To find which of 11 crystals that contain palladium has a density of 19.15 g/cm³ within 0.20 g/cm³, candidates are calculated singly with EAM in LAMMPS 22 Jul 2025. The table lists the known mean atomic mass of every candidate.

```
candidate	structure	mean atomic mass (u)
Fe3Pd5	Pmm2	87
Fe3Pd2	I4/mmm	76
AuPd4	R-3m	125
Fe2CoPd2	I4mm	77
FeNiPd2	P4/mmm	82
FePd	P-3m1	81
CoCuAu2Pd2	Pm	122
Co3Pd4	C2/m	86
PdPt3	R-3m	173
TiPdPt2	P4mm	136
FeCoNi2PdPt3	Pmm2	115
```

Earlier results for crystals that contain palladium show that those with a higher mean atomic mass mostly have a higher density. This trend guided the choice of candidates. For AuPd4, the first candidate, the density comes out as 13.62 g/cm³. Since the value is below the target, PdPt3 is chosen for its higher mean atomic mass of 173 u. Its result is 19.26 g/cm³. This is the crystal that was looked for, and the search ends.